**Finding a target bulk modulus in crystals that contain aluminium**

We search 13 crystals that contain aluminium for one with a bulk modulus of 45.4 GPa, within 6.0 GPa. Each candidate is calculated separately with PET-OMAD-S in UPET.

We already have the formation energy of every candidate from earlier calculations. The table shows them.

| candidate | structure | formation energy (eV/atom) |
|---|---|---|
| AlSnBrN2 | I-4m2 | -0.232 |
| Li2AlGaTe4 | I-4 | -0.621 |
| Zr4AlIn | P-6m2 | -0.326 |
| AlGa2InSb3As | Cm | -0.119 |
| Al3In3P2N4 | P3m1 | -0.359 |
| GaAlAs2 | P3m1 | -0.365 |
| Al2SbP | R3m | -0.269 |
| Al5InAs3P3 | P1 | -0.442 |
| Al3BN4 | P-43m | -1.239 |
| Li2AlGa2As | P3m1 | -0.272 |
| ScAlIn2N4 | Cmmm | -0.650 |
| Al3Ga3AsN5 | Cm | -0.722 |
| Al4GaSb4As | Cm | -0.156 |

Earlier results show a trend for crystals that contain aluminium. A higher formation energy usually comes with a lower bulk modulus. We choose candidates with this in mind.

The search begins with Al2SbP. The result is 63.6 GPa.

This is too high, so we pick a crystal with a higher formation energy: Al4GaSb4As, at -0.156 eV/atom. It gives 53.0 GPa.

Since the result is too high, the next candidate has a higher formation energy: AlGa2InSb3As, at -0.119 eV/atom, giving 48.1 GPa.

That is the crystal we were after. The search ends.